Task: find the pressure that brings the mean nearest-neighbour distance of TiNbC2 (P4/mmm) to 2.2072 Å (tolerance 0.0006 Å). Method: revPBE, program: GPAW. Admissible settings: 0, 1.5, 3 and 4.5 GPa. No intermediate values can be computed.

The search begins at 0 GPa, where the value is 2.2110 Å. With the value too high, the next setting is chosen on the side indicated by physics: pressure usually brings the atoms closer together. This gives 3 GPa, with the result 2.2031 Å.

Fitting a straight line to the last two runs gives roughly 1.4 GPa. The closest setting is 1.5 GPa, where the value is 2.2070 Å. This meets the target 2.2072 Å within the tolerance. The search ends, having taken three runs.

For reference, the runs are tabulated here in the order in which they were carried out.

```
pressure (GPa)	mean nearest-neighbour distance (Å)
0	2.2110
3	2.2031
1.5	2.2070
```